## Screening crystals of two elements for a chosen mean nearest-neighbour distance

Here the question was which of 11 crystals of two elements reaches a mean nearest-neighbour distance of 2.7377 Å, to within 0.0200 Å. The candidates were done one after another with r2SCAN+SOC in the unnamed code. The table below gives the mean atomic mass of each candidate, which was known in advance.

| candidate | structure | mean atomic mass (u) |
|---|---|---|
| Nb3W | Fm-3m | 116 |
| TiSi2 | Cmcm | 35 |
| BaSi2 | P6/mmm | 64 |
| AsF3 | Fm-3m | 33 |
| LuAl3 | P6_3/mmc | 64 |
| NiBi | NiAs type | 134 |
| IrMo3 | Pm-3n | 120 |
| FeSe2 | Pnnm | 71 |
| Pt3Rh | P4/mmm | 172 |
| HfMo2 | cubic Laves | 123 |
| Ta2O5 | C2/m | 63 |

A helpful pattern from earlier work on crystals of two elements is that those with a higher mean atomic mass mostly have a larger mean nearest-neighbour distance. We can use that to decide which candidate to try.

1. The first candidate is Ta2O5, and its mean nearest-neighbour distance comes out at 1.8667 Å.
2. Too low, so the next choice is a crystal whose mean atomic mass is higher. That is Pt3Rh, at 172 u, and it comes out at 2.7300 Å.

This is close enough to the target of 2.7377 Å, so the search ends here, after two runs.